# Screening of crystals of space group C2/m for a target minimum direct gap

Among 16 crystals of space group C2/m, a crystal with a minimum direct gap of 0.748 eV (tolerance 0.100 eV) is sought. Candidates are calculated one after the other with r2SCAN using VASP 6.6.1.

In the following table, the volume per atom known from earlier calculations is shown for each candidate.

| candidate | volume per atom (Å³) |
|---|---|
| Y3In4N7 | 13.52 |
| Ge4Te2SeS | 23.61 |
| SnPb5S6 | 26.33 |
| ZrPtSn2Se8 | 26.21 |
| Cd2As2O7 | 13.90 |
| InCu7O4 | 14.23 |
| V2ZnO6 | 10.96 |
| Cu7AgO4 | 13.47 |
| Cs2PbSe3 | 42.25 |
| Zr3Si2O10 | 11.71 |
| Ge6TeSe5 | 23.44 |
| Mg2C3 | 10.79 |
| YSc2AlN4 | 11.59 |
| Ti3SiO8 | 9.75 |
| Pb4Te3Se | 33.44 |
| Mg4HfSiO8 | 10.61 |

Among crystals of space group C2/m, those with a larger volume per atom have mostly been found to have a smaller minimum direct gap. The choice is guided accordingly.

The first crystal calculated is Ti3SiO8, with a minimum direct gap of 1.874 eV. The value exceeds the target. Next, InCu7O4 is chosen for its larger volume per atom (14.23 Å³), and 0.704 eV is obtained. This crystal is accordingly taken as the one that was looked for, and no further crystals are examined.